We search 11 crystals that contain barium for an effective hole mass of 1.62 mₑ, within 0.04 mₑ, calculating one candidate at a time with r2SCAN in the unnamed code. Earlier calculations already give the band gap of each candidate, so we list them here.

```
candidate    structure  band gap (eV)
BaZnSeO             Pm          1.340
Ba2Nb2O7          C2/m          4.811
BaSrCa2Sb2O       I4mm          1.003
BaSe3           P4/mbm          1.115
BaSr5O6          P-62m          3.346
Ba2HfSe4        I4/mmm          0.836
BaLiScTeO6       F-43m          1.828
BaSnS2          P2_1/c          1.990
BaWS4           I4_1/a          1.772
Ba2CdSe2F2       P-4m2          2.390
BaBe3O4          P-62c          4.796
```

Among crystals that contain barium, a larger band gap mostly goes with a larger effective hole mass, judging by earlier results. That guides our choice here. We try BaSrCa2Sb2O first and find 0.27 mₑ. Since we're below the target, we try BaSr5O6, with its larger band gap of 3.346 eV. It gives 0.87 mₑ. That is too low, so we pick a crystal with a larger band gap: Ba2Nb2O7, at 4.811 eV, which gives 2.76 mₑ. Too high. We move to a smaller band gap and take BaBe3O4, whose band gap is 4.796 eV. It gives 1.63 mₑ. Here we find it: this is the crystal we are after.